Control of the minimum direct gap of SiO2 (P6_222) through the strain along [1-100] under uniaxial stress

At which strain along [1-100] under uniaxial stress does the minimum direct gap of SiO2 (P6_222) come to 9.788 eV, within 0.010 eV? We answered this with GLLB-SC calculations in GPAW 26.7.0. Structural relaxation had been done with PBEsol before these calculations. Only -4.5, -3, -1.5 and 0 % are available as settings for the runs.

We started at 0 %. This gives 9.853 eV. Since the first run used an extreme setting and came out too high, the search could only continue in one direction. -1.5 % was next and gave 9.820 eV. From a straight line through the last two results, the target lies at about -3.0 %. At -3 %, the closest setting, the value is 9.764 eV. No setting met the tolerance. The target of 9.788 eV lies between the results for -3 % and -1.5 %, which are neighbouring settings, but neither result is close enough. The closest is -3 %, with 9.764 eV. A straight line between the two results reaches the target at about -2.4 %.